**Pressure required for a given volume per atom of V6As5P (P-62m)**

The pressure is sought at which V6As5P (P-62m) has a volume per atom of 14.217 Å³, with a tolerance of 0.030 Å³. Calculations with PBEsol in VASP decide the question. Runs can be performed at 0, 1.5, 3 and 6 GPa, and at no other setting.

A first calculation at 0 GPa returns 14.365 Å³. Present result: too high. Relevant relation: pressure lowers the volume per atom. Next setting: 3 GPa. Result at 3 GPa: 14.086 Å³. A straight line through the two most recent runs puts the target at roughly 1.6 GPa. The next run uses 1.5 GPa, the closest possible setting, and yields 14.222 Å³. The tolerance is met, and no further runs are needed. The search took three runs.

Every run from the preceding description appears in the table below, in sequence.

```
pressure (GPa)  volume per atom (Å³)
0                             14.365
3                             14.086
1.5                           14.222
```